**Finding the biaxial strain in the (001) plane at which TiO2 (rutile) reaches a chosen in-plane stress**

Our question concerns TiO2 (rutile): what biaxial strain in the (001) plane brings its in-plane stress to 5.42 GPa, give or take 0.60 GPa? To find out, we run PBEsol calculations in VASP 6.6.1. You are limited to the settings -1.5, -0.75, +0.75 and +1.5 %, and no runs can be made at values in between.

The first calculation, at −1.5 %, yields −5.83 GPa.

Since the value is too low and more stretching needs more tensile stress, there is no need to test settings on the other side. The next run, at −0.75 %, produces −2.84 GPa.

Fitting a straight line through the last two runs, we expect the target at about +1.32 %, so the next run is at +1.5 %, the nearest possible setting. It gives 5.20 GPa.

This lies within the tolerance of the target, so the search ends here.